### Finding the biaxial strain in the (0001) plane at which Ca3Ag3As2P (P-6) reaches a target in-plane stress

Calculations with PBEsol in VASP 6.6.1 are used to determine the biaxial strain in the (0001) plane at which the in-plane stress of Ca3Ag3As2P (P-6) equals 1.65 GPa, within a tolerance of 0.30 GPa. Runs are available at -2.4, -1.2, +1.2 and +2.4 % and at no other settings.

At -2.4 %, the calculation yields -3.47 GPa.

The value obtained so far is too low. Since more stretching needs more tensile stress, the next run uses -1.2 %, which gives -1.65 GPa.

A straight line through the last two runs reaches the target at about +1.0 %. The nearest available setting is +1.2 %, which gives 1.50 GPa.

With this value the target of 1.65 GPa is met within the tolerance, and the search is finished.

The runs described in this section are listed below in chronological order.

| strain (%) | in-plane stress (GPa) |
|---|---|
| -2.4 | -3.47 |
| -1.2 | -1.65 |
| 1.2 | 1.50 |